This search looks for the biaxial strain in the (001) plane that gives BiSbTe2Se (Cm) a band gap of 0.170 eV, within 0.002 eV. All runs use PBE+D3 in GPAW. These calculations start from structures that had already been relaxed with PBE+D3(BJ). Only a fixed set of settings is available for runs, namely -3, 0, +1.5 and +3 %.

The first run, at 0 %, gives 0.146 eV. That falls short of the target. To see which way to go we need a second run, at −3 %, and it gives 0.000 eV. Since that went the wrong way, the next run is at +1.5 %, on the opposite side. It gives 0.165 eV. Right direction, but still short of the target. We continue to +3 % and get 0.169 eV. This is close enough to the target of 0.170 eV, which ends the search after four runs.

Below is the complete run log for this search, in the order the runs were made.

```
strain (%)  band gap (eV)
0                   0.146
−3                  0.000
1.5                 0.165
3                   0.169
```